For ZnCdO2 (P-4m2), I searched for the strain along [100] under uniaxial stress that gives a transverse strain of 0.555 %, within 0.050 %. The runs used PBE in VASP. The runs are limited to -1.5, -0.75, +0.75 and +1.5 %.

Starting at +0.75 %, I got −0.273 %. The current value is too low. The relevant fact here is that a crystal that is stretched in one direction usually shrinks across it. Following it, the next setting is −1.5 %. That run gives 0.532 %. That is close enough to the target of 0.555 %, and I stopped there.